At which biaxial strain in the (001) plane does the minimum direct gap of Cs2SnPbCl6 (P4/mmm) reach 0.872 eV, within 0.020 eV? Calculations with PBEsol in GPAW answer this. The available runs use -2, -1, 0, +1 and +2 %, and nothing lies in between.

The first run, at +1 %, gives 1.065 eV. The value is too high, but one run cannot tell us the direction. So we try 0 % and obtain 1.007 eV. Drawing a straight line through the last two results, we expect the target at about -2.3 %. The closest setting we can use is -2 %, which yields 0.700 eV. From a straight line through the last two points, the target lies at about -0.9 %. The nearest setting, -1 %, gives 0.874 eV. The result falls within the tolerance, which completes the search.

The next table sums up the runs in the order in which the text describes them.

| strain (%) | minimum direct gap (eV) |
|---|---|
| 1 | 1.065 |
| 0 | 1.007 |
| -2 | 0.700 |
| -1 | 0.874 |